# Search over biaxial strain in the (001) plane for a chosen minimum direct gap of Al3Ga3As5N (Pmm2)

I want the biaxial strain in the (001) plane at which Al3Ga3As5N (Pmm2) has a minimum direct gap of 1.250 eV, to within 0.008 eV. The runs are HSE06@PBE calculations in GPAW 26.7.0. Before these calculations I had relaxed all crystal structures with PBE. Runs are possible at -1.6, -0.8, 0, +0.8 and +1.6 % only, so I have to work with those points.

At 0 % the first run gives 1.209 eV. The value is below the target, but one point is not enough to know which way to go. At -1.6 % I get 1.108 eV.

The linear estimate from the last two runs is about +0.65 %. Nearest setting available: +0.8 %. Result: 1.248 eV. The result matches the target of 1.250 eV closely enough, so I end the search.

Table of all runs so far, in the order made:

```
strain (%)  minimum direct gap (eV)
0                             1.209
-1.6                          1.108
0.8                           1.248
```